**Searching crystals of four elements for a target electronic permittivity**

Among 11 crystals of four elements, one with an electronic permittivity of 4.50, within 0.08, is sought. Each candidate gets a separate LDA calculation in VASP. Before these calculations, all structures had been relaxed with r2SCAN.

Earlier calculations provide these minimum direct gaps for the candidates:

| candidate | structure | minimum direct gap (eV) |
|---|---|---|
| Ca2TaAlO6 | Fm-3m | 3.49 |
| Sc2TiSnO7 | Cm | 4.16 |
| BeCdSeS | Pmm2 | 1.37 |
| BaYSe2F | P4/mmm | 1.65 |
| Sr2TaAlO6 | Fm-3m | 3.55 |
| Sc2GeSnO7 | Cm | 3.64 |
| Ba2TaAsO6 | Fm-3m | 2.28 |
| K2TaSbO6 | Fm-3m | 2.70 |
| Zn2SiSnO6 | R3 | 2.18 |
| Ba2TaAlO6 | Fm-3m | 3.56 |
| Ba2TaBiO6 | C2/m | 2.44 |

Earlier results for crystals of four elements show that a larger minimum direct gap mostly goes with a lower electronic permittivity. This guides the choice. For BeCdSeS, the first candidate, the electronic permittivity comes out as 6.59. Too high, so the search moves to a larger minimum direct gap and takes Ca2TaAlO6 (3.49 eV), which yields 4.44. This crystal fits the target, and no further candidates are needed.